## Setting the volume per atom of Li2CdSiO4 (C2/m) by biaxial strain in the (001) plane

This search determines the biaxial strain in the (001) plane that brings the volume per atom of Li2CdSiO4 (C2/m) to 9.808 Å³ (tolerance 0.040 Å³). Each run is a PET-OMAD-S calculation in UPET. Runs are available only at -2.4, -1.2, 0, +1.2 and +2.4 %.

A first calculation at -1.2 % yields 9.450 Å³.

The current value is too low, and stretching a crystal usually gives it more volume. This points to +1.2 % as the next setting. It gives 9.800 Å³.

This meets the target of 9.808 Å³ within the allowed deviation. No further runs are needed.